**Among crystals that contain caesium, a crystal with the wanted formation energy**

One candidate at a time, PBE+U calculations in VASP 6.6.1 give the formation energy of 12 crystals that contain caesium, with the aim of reaching -2.34 eV/atom within 0.06 eV/atom. The table below gives the known mean atomic mass of each candidate.

| candidate | structure | mean atomic mass (u) |
|---|---|---|
| CsFe2F5 | C2/c | 42.45 |
| CsYNiF6 | Imma | 43.83 |
| Cs3YV2O8 | P-3m1 | 51.25 |
| Cs2CrCuF6 | I4/mmm | 49.54 |
| Cs2Ni3SnF12 | R-3m | 43.81 |
| CsVCuF6 | C2/c | 40.15 |
| Cs3K3FeO4 | P6_3mc | 57.81 |
| Cs2HfNi3F12 | R-3m | 47.13 |
| Cs2NiAgF6 | R-3m | 54.64 |
| CsRb4Fe3O6 | I-42d | 52.74 |
| Cs2Ni2Ge2O7 | P-31m | 49.27 |
| Cs3MnCuO4 | Cmcm | 64.58 |

For crystals that contain caesium, earlier results indicate that the mean atomic mass and the formation energy tend to rise together: a higher mean atomic mass mostly means a higher formation energy. The choice of candidates follows this.

The search starts with Cs2CrCuF6, which gives a formation energy of -2.72 eV/atom. This is too low, so a crystal with a higher mean atomic mass is next: Cs2NiAgF6, whose mean atomic mass is 54.64 u. It gives -2.35 eV/atom. This matches the target of -2.34 eV/atom, so the search stops with this crystal.